We look for the number of layers that brings the minimum direct gap of MoS2 (R3m) to 1.621 eV, allowing a deviation of 0.010 eV. Each run uses PBE+D3(BJ) in VASP. Keep in mind that the crystal can be computed at 1, 2, 3 and 4 layers only.

A first run is made at 1 layer, and it gives 1.786 eV. Next comes 3 layers, which gives 1.625 eV. It is chosen because the first run, made at the extreme setting, gave a value that was too high, so only settings on the opposite side are left to try. The search is therefore complete after two runs, with the result within the tolerance.